For HfTa2MoC4 (R3m), we vary the strain along [1-100] under uniaxial stress until the volume per atom matches 10.927 Å³ to within 0.020 Å³, calculated with PBEsol in VASP. Runs can be carried out only at -3, -1.5, 0, +1.5 and +3 %, with no intermediate settings.

The first run, at +1.5 %, gives 11.106 Å³. 0 % is chosen next because the value is too high and stretching a crystal usually gives it more volume. This run gives 11.022 Å³. A straight line through the last two runs reaches the target at about -1.7 %. The nearest available setting, -1.5 %, gives 10.940 Å³. This value falls inside the tolerance, which concludes the search.